The entropy at 298 K of BP (zinc blende) depends on the share of B replaced by Al, and PBEsol runs in VASP 6.6.1 are used to find where it reaches 21.0 J/(K·mol of atoms), within 0.6 J/(K·mol of atoms). Only the settings 0, 33.3, 66.7 and 100 % are supported for runs.

The first run, at 66.7 %, gives 18.0 J/(K·mol of atoms). The result lies below the target. To find the direction, a second run at 0 % is needed, and it gives 10.0 J/(K·mol of atoms).

From the last two runs, a linear estimate places the target at about 92 %. At 100 %, the nearest setting available, the result is 21.3 J/(K·mol of atoms). The target of 21.0 J/(K·mol of atoms) is met within the tolerance after three runs.